Candidates: 9 crystals that contain calcium. Target c-axis lattice thermal conductivity at 300 K 4.37 W/(m K) ± 0.40 W/(m K). One calculation per candidate, PET-OMAD-S, UPET.

Known values of transverse speed of sound from previous calculations, per candidate:

| candidate | structure | transverse speed of sound (km/s) |
|---|---|---|
| Ca2MgS3 | P-3m1 | 3.886 |
| Ca2MgSe3 | P-3m1 | 2.887 |
| Ca2AsBr | R-3m | 2.374 |
| CaSnB2O6 | R-3 | 3.795 |
| Ca2AsI | R-3m | 2.225 |
| CaZn2P2 | P-3m1 | 3.261 |
| Ca2ZnN2 | I4/mmm | 3.404 |
| CaTa2O6 | P-31m | 2.725 |
| Ca2MgTe3 | P-3m1 | 2.418 |

Earlier results for crystals that contain calcium show that a higher transverse speed of sound mostly goes with a higher c-axis lattice thermal conductivity at 300 K. This guides the choice of candidates here.

Run 1, CaSnB2O6: c-axis lattice thermal conductivity at 300 K 6.86 W/(m K).

Above target, so lower transverse speed of sound next: Ca2ZnN2, transverse speed of sound 3.404 km/s, gives 10.09 W/(m K).

Away from the target with Ca2ZnN2, contrary to what transverse speed of sound suggested. Continuing the search. Since the value is too high, the next candidate is Ca2MgTe3, with a lower transverse speed of sound of 2.418 km/s. Its result is 4.47 W/(m K).

This is the crystal sought. Search closed.